The question is which strain along [010] under uniaxial stress gives SrZrO3 (Pnma) a volume per atom of 13.631 Å³, within 0.010 Å³. It was answered by calculations with PBEsol in Quantum ESPRESSO. Calculations are available only at the following settings: -3, -2, -1 and 0 %.

The search begins at -3 %, which gives 13.452 Å³.

The value so far is too low. Since stretching a crystal usually gives it more volume, the next setting to try is -2 %, which gives 13.525 Å³.

From the last two runs, a linear estimate places the target at about -0.5 %. At -1 %, the closest available setting, the result is 13.597 Å³.

That moved toward the target without reaching it. Going further, to 0 %, gives 13.668 Å³.

Here the available settings are simply too coarse. The target of 13.631 Å³ falls between neighbouring settings -1 % and 0 %, and neither result is within the tolerance. Interpolating in a straight line gives about -0.5 %. The closest actual result is 13.597 Å³, for -1 %.

Each run discussed above appears in the table below, in the order it was performed.

| strain (%) | volume per atom (Å³) |
|---|---|
| -3 | 13.452 |
| -2 | 13.525 |
| -1 | 13.597 |
| 0 | 13.668 |